We want the pressure at which the volume per atom of MoSn2Se4S2 (P-3m1) comes to 21.0 Å³, give or take 0.1 Å³. Calculations with rev-vdW-DF2 in VASP should tell us. For this study, runs are limited to 0, 1.5, 3 and 4.5 GPa, with nothing in between.

Our first run is at 0 GPa. It comes out at 23.1 Å³. So far the result is too high. We know that pressure lowers the volume per atom, so that points to 1.5 GPa as the next setting. It gives 22.2 Å³. A linear estimate from the last two points puts the target near 3.5 GPa, so we run the closest setting, 3 GPa, and get 21.5 Å³. A straight line through the last two runs reaches the target at about 4.1 GPa. The nearest available setting is 4.5 GPa, which gives 21.0 Å³. That result is within the tolerance, which wraps up the search after four runs.

For reference, here are all the runs described above, in the order they were made:

\begin{tabular}{lr}
\hline
pressure (GPa) & volume per atom (Å³) \\
\hline
0 & 23.1 \\
1.5 & 22.2 \\
3 & 21.5 \\
4.5 & 21.0 \\
\hline
\end{tabular}